# Finding the pressure at which LaAgSO (P3m1) reaches a target lattice parameter c

Target: a lattice parameter c of 5.7425 Å for LaAgSO (P3m1), within 0.0020 Å. Setting to vary: pressure. Each value is calculated with PBEsol in SIESTA. The available settings are 0, 0.5, 1 and 1.5 GPa. No other values can be run.

At 0 GPa, the first run gives 5.7823 Å.

The value so far is too high. Since pressure usually shortens the lattice parameters, the next setting is 1 GPa. It gives 5.7564 Å.

The last two runs define a straight line. It meets the target at roughly 1.54 GPa. At 1.5 GPa, the nearest setting, we get 5.7436 Å.

This is within the tolerance. The search ends after three runs.